### The biaxial strain in the (001) plane that gives SiGeO4 (I4_1md) a chosen minimum direct gap

The task is to find a biaxial strain in the (001) plane for SiGeO4 (I4_1md). At that biaxial strain in the (001) plane, the minimum direct gap should be 5.492 eV, within 0.040 eV. Calculations with HSE06 in VASP 6.6.1 answer this. The crystal structures were relaxed beforehand with r2SCAN. The settings at which a calculation may be performed are restricted to -3, -1.5, 0, +1.5 and +3 %.

Start at 0 %. The result is 5.290 eV. The result falls short of the target. A second run is needed to find the direction. At -3 % the value is 5.742 eV. The last two runs give a straight line. That line hits the target at roughly -1.3 %. So the next run is at -1.5 %. It yields 5.504 eV. This is within the tolerance. The search ends here.